At which share of Al replaced by Ga does the volume per atom of Al2AsP (Pmc2_1) reach 22.266 Å³, within 0.010 Å³? We answer this with MACE-MPA-0 calculations in MACE. Keep in mind that runs exist for 0, 25, 50, 75 and 100 % only.

At 0 %, the first calculation gives 22.113 Å³. Our first run sat at the end of the range of settings, and its value came out too low. Only settings on one side remain, so we try 25 % next, which gives 22.166 Å³. A straight line through the last two runs reaches the target at about 72 %. The nearest available setting is 75 %, which gives 22.293 Å³. With the target bracketed by 25 % and 75 %, the next setting is 50 %. It gives 22.269 Å³. This lies within the tolerance of the target, so no further runs are needed. By interpolation, the setting for exactly 22.266 Å³ is about 49.3 %.